The question here is at which biaxial strain in the (001) plane the static permittivity of PbTiO3 (P4mm) reaches 51.3, to within 2.0. We answer it with r2SCAN calculations in the unnamed code. Any answer must be taken from the settings that can actually be run, which are -2, -1, 0, +1 and +2 %.

The first run, at 0 %, gives 39.8.
The value is too low, but one run alone does not tell us which way to move. A second run at +2 % gives 74.3.
The linear estimate based on the last two results is about +0.7 %, so the next run is at +1 %, the nearest available setting. It gives 50.4.
That is close enough to the target of 51.3, and the search stops after three runs.